Finding the strain along [1-100] under uniaxial stress that gives Cd8SeS7 (P3m1) a chosen band gap

For Cd8SeS7 (P3m1), a band gap of 0.50 eV is targeted, with a tolerance of 0.01 eV. The strain along [1-100] under uniaxial stress is varied, and each setting is calculated with LDA in GPAW 26.7.0. Each calculation must use one of the settings 0, +1.5, +3 and +4.5 %. Settings outside this list are not available.

The first run, at 0 %, gives 0.60 eV. The first run was made at an extreme setting. Its result was too high. This left only the settings on one side as candidates. The next choice was +1.5 %, which gave 0.55 eV. Drawing a straight line through the last two points places the target near +3.0 %. At +3 %, the nearest setting, the result is 0.50 eV. This value is within the tolerance. The search ends after three runs.

The runs described above are summarised below in chronological order.

```
strain (%)  band gap (eV)
0                    0.60
1.5                  0.55
3                    0.50
```